Among 10 crystals that contain scandium, one with a band gap of 2.644 eV, within 0.100 eV, is sought. Each candidate gets a separate PBE calculation in GPAW 26.7.0. Before these calculations, all structures had been relaxed with PBEsol.

The table lists the known mean atomic mass of each candidate.

| candidate | structure | mean atomic mass (u) |
|---|---|---|
| ScGa2In3Cu6O12 | P-31m | 45.9 |
| CaScBiTe2Se2 | P2/m | 101.0 |
| ScTaO4 | P2/c | 48.3 |
| ScGe2BiTe4Se | Cm | 109.8 |
| ScAl6GaN8 | C2/m | 24.3 |
| Sc2GaInN4 | Pmm2 | 41.3 |
| Sc2O3 | P-3m1 | 27.6 |
| Sc2GaInS6 | Cm | 46.7 |
| ScInSnSe4 | I-4m2 | 84.9 |
| LaScGaN3 | I4mm | 49.3 |

Earlier results for crystals that contain scandium show that a higher mean atomic mass mostly goes with a smaller band gap. This guides the choice.

The search starts with ScGe2BiTe4Se, which gives 0.598 eV.

Below the target. Next is LaScGaN3, whose mean atomic mass is lower at 49.3 u, giving 0.172 eV.

The result for LaScGaN3 moved away from the target, against the rule of thumb, so the mean atomic mass is not all that counts. The search goes on. Since the result lies below the target, ScAl6GaN8 comes next, with a lower mean atomic mass of 24.3 u. Its value is 2.656 eV.

With this result, the crystal sought is found after three runs.